Finding a crystal with a target effective electron mass among crystals that contain zinc

The task is to find an effective electron mass of 0.109 mₑ, within 0.007 mₑ, among 8 crystals that contain zinc. Candidates are calculated one at a time using PW91 in GPAW 26.7.0. Earlier calculations already provide the band gap for every candidate, listed here.

```
candidate    structure  band gap (eV)
ZnTe       zinc blende           1.09
ZnS        zinc blende           1.99
ZnSe       zinc blende           1.14
MgZnGa4O8        F-43m           2.64
ZnCdTe2          P-4m2           0.73
ZnSn2SeS2         P3m1           1.23
ZnCdSeS            R3m           1.02
Zn3CdO4           Amm2           0.37
```

Candidates are chosen using a trend seen in earlier results for crystals that contain zinc. Those with a larger band gap mostly show a larger effective electron mass.

Starting with ZnSn2SeS2, we obtain 0.792 mₑ. To bring the value down, the next candidate has a smaller band gap. This is Zn3CdO4 at 0.37 eV, giving 0.107 mₑ. This is within the tolerance, so this crystal is the one sought.